### Searching crystals that contain barium for a chosen minimum direct gap

So here's the problem: of 8 crystals that contain barium, which one has a minimum direct gap of 2.101 eV, to within 0.200 eV? We'll compute the minimum direct gap one candidate at a time, with r2SCAN in GPAW.

We can start from what earlier calculations tell us, namely the volume per atom of each candidate:

| candidate | structure | volume per atom (Å³) |
|---|---|---|
| BaO | rock salt | 21.6 |
| Ba3WS6 | Fm-3m | 29.3 |
| BaIn2P2 | P6_3/mmc | 28.1 |
| BaH2 | P6_3/mmc | 17.1 |
| BaSrPt2O6 | P-6m2 | 14.8 |
| Ba2MgWO6 | Fm-3m | 13.4 |
| Ba2SiO4 | Pnma | 16.2 |
| BaSrHfGeO6 | F-43m | 12.8 |

Among crystals that contain barium, a larger volume per atom has mostly gone with a smaller minimum direct gap in earlier results, so we can use the volume per atom as a guide. So we try BaSrHfGeO6 first, and the minimum direct gap is 4.907 eV. We're over the target, so the next candidate should have a larger volume per atom. BaO has 21.6 Å³, and it comes out at 2.383 eV. Since that's too high, we look for a larger volume per atom. For BaIn2P2 the volume per atom is 28.1 Å³, and the result is 0.429 eV. We've now done three runs, and it's worth stepping back. The pattern in the results, together with the search rule, points to a volume per atom between 21.6 Å³ and 28.1 Å³. When we check the candidates we haven't run yet, none of them has a value there. So we stop here without a match, and the closest result remains 2.383 eV for BaO.